Crystals of space group P312: identification of a crystal with a specified lattice parameter a

Which of 12 crystals of space group P312 has a lattice parameter a of 5.653 Å, within 0.070 Å? The lattice parameter a is calculated with MACE-MPA-0+D3(BJ) in MACE, one candidate at a time. For every candidate the mean atomic mass is known beforehand. It is given below.

| candidate | mean atomic mass (u) |
|---|---|
| SiPbCl6 | 56 |
| SrMnWO6 | 47 |
| SrMnSO6 | 30 |
| SnSiO4 | 35 |
| SrMnSeO6 | 35 |
| CaSbAsO6 | 37 |
| Si3GeO8 | 24 |
| BiSbI6 | 137 |
| TiGeO4 | 31 |
| GeSnO4 | 43 |
| ScInCu2O4 | 44 |
| SiGeO4 | 27 |

The selection was guided by earlier results for crystals of space group P312, according to which those with a higher mean atomic mass mostly have a larger lattice parameter a. The first candidate is BiSbI6. Its lattice parameter a comes out as 7.418 Å. To bring the value down, SiPbCl6 is calculated (mean atomic mass 56 u, lower): 6.852 Å. Above target, hence a candidate with a lower mean atomic mass: Si3GeO8 (mean atomic mass 24 u) gives 5.060 Å. The value falls short of the target. A higher mean atomic mass is chosen, that of ScInCu2O4 (44 u), giving 5.684 Å. The crystal sought is therefore this one. No further candidates were examined.